For 12 crystals that contain yttrium, the aim was to find one with a Debye temperature of 566 K, within 20 K. The Debye temperature was obtained one candidate at a time, with PET-OMAD-S in UPET 0.3.1.

For each candidate, the mean atomic mass, which was known beforehand, is given in the following table.

```
candidate,structure,mean atomic mass (u)
Y3ZnAg2,P-3m1,91
SrYPb6,Fm-3m,177
YAs,rock salt,82
YScGaN3,P3m1,41
La2Y2Si3,P-6m2,77
Y4Sb2AsP,P2/m,88
YSc3Al2N6,Cm,30
YSc2Al2N5,R3m,30
YRu2P2,I4/mmm,71
YPtAs,half-Heusler,120
Y3Mg2Sn,P-3m1,72
YPO4,I4_1/amd,31
```

The candidates were chosen with the help of earlier results for crystals that contain yttrium, in which a higher mean atomic mass mostly goes together with a lower Debye temperature.

The first candidate taken was La2Y2Si3, and its Debye temperature came out as 177 K.

Too low, so the search moved to a lower mean atomic mass, choosing YSc3Al2N6 at 30 u. It gave 553 K.

This agrees with the target of 566 K within the tolerance, and the search was concluded with this crystal. In total, two runs were made.